This search varies the pressure for CsVMo2O8 (P-3m1) until its maximum atomic spin moment comes within 0.01 μB of 1.71 μB. Each run uses PBE+U in SIESTA. Runs are possible only at 0, 2, 4 and 8 GPa.

We start at 0 GPa and get 1.76 μB. The first run sits at an end of the available range, and its value is too high. This leaves settings on one side only. The next run uses 2 GPa and gives 1.74 μB. A straight line through the last two runs reaches the target near 5.0 GPa. The nearest available setting is 4 GPa, which gives 1.71 μB. The result is close enough to the target of 1.71 μB. The search stops here.